### Search over biaxial strain in the (0001) plane for the band gap of Ga2TeSe (P3m1)

Goal: find the biaxial strain in the (0001) plane at which Ga2TeSe (P3m1) has a band gap of 1.348 eV, within 0.040 eV. We use HSE06@PBE calculations in GPAW. The structures used here come from an earlier relaxation with r2SCAN+D3(BJ). The data set covers -1.6, -0.8, 0, +0.8 and +1.6 % and no other settings.

Run 1 is at +0.8 %. The result is 0.788 eV.

This is too low. One run does not show which way to go, so a second run is made at +1.6 %. It gives 0.616 eV.

A linear estimate from the last two runs gives about -1.80 %. We run at the nearest setting, -1.6 %, and get 1.333 eV.

The result is within the tolerance, so no further run is needed.